Which biaxial strain in the (0001) plane gives In6As5N (P31m) a mean nearest-neighbour distance of 2.4429 Å, within 0.0020 Å? Runs with LDA in CP2K settle this. The available settings are -2.4, -1.2, 0, +1.2 and +2.4 %. Runs cannot be performed anywhere else.

Starting at -1.2 %, the calculation gives 2.4072 Å.

The value so far is too low. Since stretching a crystal usually moves its atoms apart, the next setting to try is +1.2 %, which gives 2.4299 Å.

A straight line through the two latest results meets the target near +2.6 %, so the next run is at +2.4 %: 2.4417 Å.

This is within the tolerance of the target, so the search ends here.